Among 12 crystals of space group R3m, one with a degree of spin polarisation near the Fermi level of 51.27 %, within 3.00 %, is to be found. Candidates are calculated one by one with PBE in GPAW 26.7.0. From earlier calculations we already know the volume per atom of every candidate. These values are collected in the following table.

```
candidate   volume per atom (Å³)
Mn2CoPdSb2                  18.1
CrTlS2                      22.0
K2MoBr3Cl3                  30.6
CrNiTe2                     25.9
Mn2CoCuSb2                  17.5
MnCrTe2                     31.2
Mn2CoAgSb2                  19.1
Mn2CoAuSb2                  19.1
TaNbMnMo3                   16.3
NbCrCN                      10.0
Nb3Mn3Al2                   14.7
AlCoAg                      14.5
```

We can be guided by a trend seen before in crystals of space group R3m: those with a larger volume per atom mostly have a higher degree of spin polarisation near the Fermi level.

Starting with AlCoAg, we find a degree of spin polarisation near the Fermi level of 44.43 %. This is too low, so we turn to a crystal with a larger volume per atom: TaNbMnMo3, with 16.3 Å³. It gives 20.76 %. Here the guide fails, since TaNbMnMo3 moved away from the target. The volume per atom is only part of the story, so we keep searching. We are below the target, so we move to CrTlS2, with a larger volume per atom of 22.0 Å³. Its result is 53.14 %. The result fits the target of 51.27 %, so this is the crystal we wanted. In all, the search took three runs.